The biaxial strain in the (0001) plane is sought at which the density of ZnSiN2 (P3m1) comes to 4.71 g/cm³ (tolerance 0.01 g/cm³). Method: PBEsol in GPAW. The available settings are -0.75, 0, +0.75 and +1.5 %, and no others.

First, at -0.75 %, the result is 4.88 g/cm³. The value is too high. Since stretching a crystal usually lowers its density, the next setting is +0.75 %, which gives 4.77 g/cm³. Drawing a straight line through the last two results gives roughly +1.57 %. The closest setting, +1.5 %, yields 4.71 g/cm³. This matches 4.71 g/cm³ within the tolerance. The search ends after three runs.